**Adjustment of pressure to reach a set volume per atom for YSc2InO6 (R32)**

The question was at which pressure the volume per atom of YSc2InO6 (R32) would be 12.1 Å³, with a tolerance of 0.1 Å³. It was answered by runs with PET-OMat-S in UPET. The available settings were limited to 0, 4, 8 and 16 GPa, and no runs were made at other values.

The run at 0 GPa came first and gave 12.8 Å³. The value so far was too high. Since pressure lowers the volume per atom, the next run used 4 GPa, which gave 12.4 Å³. A straight line through the last two runs reached the target at about 7.0 GPa. The nearest available setting, 8 GPa, gave 12.1 Å³. This lay within the tolerance, and no further settings were tried.